This memo tracks a search on Si3Sn (P3m1). The biaxial strain in the (0001) plane is varied until the volume per atom is 23.13 Å³ within 0.08 Å³. All runs use PBE in ABINIT. The calculations cover -2, -1, 0, +1 and +2 %. No other settings are available.

Run 1 at 0 % gives 23.94 Å³. Current result: too high. From physics, stretching a crystal usually gives it more volume. So the search moves to -2 %. Result: 23.16 Å³. This falls within the tolerance, and the search is done.